We wish to know the biaxial strain in its plane at which the ionisation energy of CaZnCl4 (single layer) comes to 8.282 eV, give or take 0.006 eV. Calculations with r2SCAN, carried out in GPAW 26.7.0, will settle the question. The crystal structures had been relaxed beforehand with PBE. The settings at which a run can be made are 0, +0.75, +1.5 and +3 %, and none besides.

Starting at +0.75 %, the result is 8.310 eV. Too high so far. To learn which way the value moves, we add a run at +3 %, which yields 8.212 eV.

A straight line through the last two runs reaches the target at about +1.39 %. The nearest available setting is +1.5 %, which gives 8.278 eV. We are within the tolerance, so the search is complete.